**On locating a prescribed mean nearest-neighbour distance among crystals that contain iridium**

The following question is considered: which of 8 crystals that contain iridium has a mean nearest-neighbour distance of 2.499 Å, within 0.006 Å? The mean nearest-neighbour distance is obtained with PBE+D3(BJ) in the unnamed plane-wave code, one candidate after another. The mean atomic mass of each candidate is already known and is listed in the table below.

```
candidate   structure  mean atomic mass (u)
IrS2             Pa-3                    85
Ir2Br3Cl3          Pm                    91
IrS2         P6_3/mmc                    85
IrBr3            C2/m                   108
IrS2             Pnma                    85
IrRu3      Cu3Au type                   124
IrS2        CdI2 type                    85
NbIr2BiS8      Pmn2_1                    79
```

Among crystals that contain iridium, earlier results indicate that the mean nearest-neighbour distance is mostly larger where the mean atomic mass is higher. The candidates are selected with this in mind. The search begins with IrS2 (Pnma), and its mean nearest-neighbour distance is found to be 2.322 Å. To raise the result, a crystal with a higher mean atomic mass is required, and IrBr3, with 108 u, is selected. It gives 2.497 Å. The target of 2.499 Å is met within the tolerance, and the search among the crystals ends here.